The biaxial strain in the (0001) plane is varied until the calculated density of ZrMoS4 (P-6m2) comes within 0.01 g/cm³ of 4.79 g/cm³. All runs use LDA in CP2K. The setting can take only the values -2.4, -1.6, -0.8 and 0 %, and no others are available for calculation.

The search begins at 0 %, where the result is 4.66 g/cm³. At this stage the result was too low. It is known that stretching a crystal usually lowers its density. Accordingly, the search moved to -1.6 %, where the calculated value was 4.78 g/cm³. This result lies within the tolerance, and the search ended.